Question: which of 8 crystals that contain zinc has a longitudinal speed of sound of 5.7 km/s, within 0.1 km/s? Method: PBEsol in the unnamed plane-wave code, one candidate per run. The table lists the mean nearest-neighbour distance of each candidate, taken from earlier calculations.

```
candidate	structure	mean nearest-neighbour distance (Å)
Mg3Zn2CdSe6	P31m	2.4972
ZnPt	P4/mmm	2.6503
Zn3TeSeS	P3m1	2.4265
Zn5Cd2Se7	R3m	2.4636
MgZn4O5	Imm2	1.9673
ZnCu2PbS4	I-42m	2.3181
MgZn5Te6	Pmm2	2.6389
ZnCd3Te2Se2	P3m1	2.6369
```

Earlier results for crystals that contain zinc show that a larger mean nearest-neighbour distance mostly goes with a lower longitudinal speed of sound. This guides the choice of candidates. Starting with Zn3TeSeS gives 4.4 km/s. The value falls short. Moving to a smaller mean nearest-neighbour distance, the next candidate is MgZn4O5 (1.9673 Å). It gives 6.1 km/s. The result is above the target. The next candidate should have a larger mean nearest-neighbour distance. ZnCu2PbS4, at 2.3181 Å, gives 4.4 km/s. This search ends with no crystal found. It used three runs. The wanted mean nearest-neighbour distance is expected between 1.9673 Å and 2.3181 Å, based on the results and the search rule. The candidates not yet computed all fall outside that range. The best result is 6.1 km/s, obtained for MgZn4O5.